Finding a target electron affinity for SiGe (zinc blende) by varying the thickness of a hydrogen-capped film with (110) faces

Our question is simple to state: what thickness of a hydrogen-capped film with (110) faces brings the electron affinity of SiGe (zinc blende) to 3.54 eV, to within 0.03 eV? Calculations with revTPSS in VASP will tell us. The geometry of each crystal comes from an earlier relaxation with PBE, a separate method. Runs are available at 4, 5.9, 7.9 and 9.9 Å and at no other settings.

We start at 4 Å and get 2.90 eV. The value from the first run, made at the end of the range, is too low. The remaining settings all lie on one side, so 7.9 Å comes next. It yields 3.44 eV. That was a step the right way but too small. Going on to 9.9 Å gives 3.53 eV. This lies within the tolerance, so we are done.